# Hf8C5 (R-3m): the share of Hf replaced by Ti that gives a chosen lattice parameter a

At which share of Hf replaced by Ti does the lattice parameter a of Hf8C5 (R-3m) reach 6.1832 Å, within 0.0200 Å? Calculations with PBEsol in Quantum ESPRESSO answer this. Calculations can be done at 0, 12.5, 50, 75 and 100 % and at no other setting.

Starting at 0 %, the result is 6.5093 Å. A value that is too high at the outermost setting leaves a single direction open. The search therefore continues with 50 % and obtains 6.2894 Å. A straight line through the last two runs reaches the target at about 74 %. The nearest setting available is 75 %, which gives 6.1806 Å. This agrees with 6.1832 Å to within the tolerance, and the search is complete.